Strain along [010] under uniaxial stress required for a target uniaxial stress in CoCuSiGe (Pmc2_1)

This memo describes a search for the strain along [010] under uniaxial stress at which CoCuSiGe (Pmc2_1) has a uniaxial stress of 3.1 GPa, within 0.3 GPa. Each run is a calculation with AM05 in SIESTA 5.4.2. Only the settings -2.4, -1.2, +1.2 and +2.4 % can be used for the calculations.

At -1.2 %, the first calculation gives -1.6 GPa. The value so far is too low. Since more stretching needs more tensile stress, the next run moves to +1.2 %, which gives 1.6 GPa. A linear estimate from the last two runs puts the target at about +2.3 %. We run the nearest available setting, +2.4 %, and get 3.1 GPa. With this result inside the tolerance, the search for 3.1 GPa is complete after three runs.